Our question: at what pressure does the band gap of LiZnPS4 (I-4) reach 3.04 eV, within 0.01 eV? We answer it with r2SCAN calculations in the unnamed plane-wave code. The available settings are 0, 0.5, 1 and 2 GPa. No values in between can be computed here.

We start at 0 GPa. The result is 3.08 eV.

The first run sat at the edge of the available settings. Its result was too high, so every remaining candidate lies on one side. We try 1 GPa and get 3.04 eV. This is close enough to the target of 3.04 eV. We stop here.